**Ba2Au3Sb3O8 (R32): lattice parameter a against pressure**

At what pressure does the lattice parameter a of Ba2Au3Sb3O8 (R32) reach 8.8705 Å, within 0.0100 Å? To be settled by PBE calculations in VASP. We are restricted to 0, 2.5, 5 and 7.5 GPa. Any other setting cannot be run.

Starting at 0 GPa gives 9.0680 Å. As the value is too high and pressure usually shortens the lattice parameters, the search moves to 5 GPa. This gives 8.9319 Å. Drawing a straight line through the last two points puts the target near 7.3 GPa. The closest setting on offer is 7.5 GPa. Result: 8.8758 Å. This is close enough to 8.8705 Å, so the search ends here, after three runs.